At what strain along [001] under uniaxial stress does SiGe (zinc blende) reach a volume per atom of 21.508 Å³, within 0.020 Å³? I worked it out with PET-OMAD-S calculations in UPET 0.3.1. Keep in mind that I can only compute at 0, +1.2, +2.4 and +3.6 %.

My first run was at 0 %, which gives 21.205 Å³.
At this point the value is too low. Since stretching a crystal usually gives it more volume, I moved to +2.4 %, which gave 21.410 Å³.
Linearly, the last two runs point to about +3.5 %. I used +3.6 %, the nearest available setting, which comes out at 21.519 Å³.
That falls inside the tolerance, and the search took three runs in total.